The density of 12 crystals of three elements is not yet known. One with 9.1 g/cm³, within 0.3 g/cm³, is wanted. They are calculated one at a time with PBEsol in the unnamed code.

The mean atomic mass of each candidate is already known:

| candidate | mean atomic mass (u) |
|---|---|
| CaTiO3 (I4/mcm) | 27 |
| CaTiS3 (I4/mcm) | 37 |
| HfVN2 (P4/mmm) | 64 |
| BaRuO3 (cubic perovskite) | 57 |
| Pd6SiGe2 (P-62m) | 90 |
| InNi3N (Pm-3m) | 61 |
| NbMo2N3 (P6_322) | 54 |
| AlAgSe2 (P6_3/mmc) | 73 |
| LaYN2 (P4/mmm) | 64 |
| Si3Sn3N8 (Cc) | 39 |
| HfNb3O8 (R-3m) | 49 |
| Hf4C3N (Pm-3m) | 96 |

For crystals of three elements, earlier results link mean atomic mass and density. A higher mean atomic mass usually comes with a higher density. The next candidate is chosen on this basis. The search starts with CaTiO3. The result is 4.1 g/cm³. This is below the target. A candidate with a higher mean atomic mass is needed, and InNi3N (61 u) is chosen. It gives 9.1 g/cm³. Its value meets the target of 9.1 g/cm³. This is the crystal that was looked for.